## Tuning the film height of CdI2 (single layer) by biaxial strain in its plane

The film height of CdI2 (single layer) is to reach 3.37 Å, within 0.01 Å, by choice of the biaxial strain in its plane. Runs use PBEsol in GPAW. The settings open to calculation are 0, +1, +2 and +3 %, and no others.

The first run, at 0 %, gives 3.41 Å. Run one, at the limit of the range, gave too high a value, which leaves the settings on one side. Of these, +1 % is next and yields 3.37 Å. The result is within the tolerance, and the search stops.